### Matching a desired surface energy within films with (110) faces

A crystal with a surface energy of 0.4 J/m², within 0.1 J/m², is sought among 9 films with (110) faces. One candidate at a time is calculated with PBEsol in GPAW.

Earlier calculations provide the mean nearest-neighbour distance for every candidate. The following table collects these values.

\begin{tabular}{lrrr}
\hline
candidate & crystal structure & film & mean nearest-neighbour distance (Å) \\
\hline
MnRh2Sn(110) & Heusler & 6.6 Å & 2.614 \\
TiAl(110) & Pmmm & 7.1 Å & 2.752 \\
In(110) & I4/mmm & 13.5 Å & 3.215 \\
Hg2TeSe(110) & Pmc2\_1 & 11.6 Å & 2.662 \\
BP(110) & zinc blende & 6.4 Å & 1.909 \\
HfCo(110) & CsCl type & 13.2 Å & 2.624 \\
TiNbSi2Ge2(110) & F222 & 8.5 Å & 2.541 \\
VWGe4(110) & C2/m & 6.1 Å & 2.569 \\
BaTe(110) & rock salt & 14.7 Å & 3.394 \\
\hline
\end{tabular}

We rely on a trend found in earlier results for films with (110) faces. A larger mean nearest-neighbour distance there mostly comes with a lower surface energy. This trend informs which candidate to try.

For MnRh2Sn(110), the first candidate, the surface energy is 1.6 J/m².

Too high a result calls for a larger mean nearest-neighbour distance. The candidate In(110), at 3.215 Å, gives 0.4 J/m².

The crystal therefore meets the target. No further candidates were examined.